## Finding the pressure that gives Al2CuAuSe4 (I-4) a chosen density

We want to know the pressure at which Al2CuAuSe4 (I-4) has a density of 6.023 g/cm³, to within 0.010 g/cm³. The runs below were done with r2SCAN in VASP 6.6.1. Calculations are available only at the following settings: 0, 1, 2 and 4 GPa.

The first run, at 2 GPa, gives 5.882 g/cm³.

Given that the value is too low and that pressure raises the density, the appropriate next setting is 4 GPa. It yields 6.024 g/cm³. The result lies within the tolerance, and no further runs are needed.